Question: which of 10 crystals of space group I-4m2 has a minimum direct gap of 3.26 eV, within 0.08 eV? The minimum direct gap is calculated for one candidate at a time, with mBJ in VASP 6.6.1. All calculations start from structures relaxed with PBEsol.

Candidates with their known mean atomic mass:

<table>
<tr><th>candidate</th><th>mean atomic mass (u)</th></tr>
<tr><td>YNbO4</td><td>40.97</td></tr>
<tr><td>AlIn2AsP2</td><td>65.58</td></tr>
<tr><td>Si5Ge</td><td>35.51</td></tr>
<tr><td>Cd3Hg2Se5</td><td>113.33</td></tr>
<tr><td>AlB2AsP2</td><td>30.91</td></tr>
<tr><td>SiGeO4</td><td>27.45</td></tr>
<tr><td>Si2GeSnO8</td><td>31.29</td></tr>
<tr><td>Sc2InN3</td><td>41.13</td></tr>
<tr><td>Pb5TeS4</td><td>129.18</td></tr>
<tr><td>Al2InP3</td><td>43.62</td></tr>
</table>

Guide for the choice: in earlier results for crystals of space group I-4m2, a higher mean atomic mass mostly comes with a smaller minimum direct gap.

The first calculation, for SiGeO4, gives 5.73 eV. Since the value is too high, a crystal with a higher mean atomic mass is chosen next. This is Cd3Hg2Se5, with 113.33 u, and it gives 1.10 eV. On a linear estimate, the required mean atomic mass is about 73.27 u. The nearest remaining crystal, AlIn2AsP2 with 65.58 u, gives 1.78 eV. To bring the value up, Si2GeSnO8 is chosen (mean atomic mass 31.29 u, lower). Result: 3.26 eV. This crystal fits the target, and the search ends after four runs.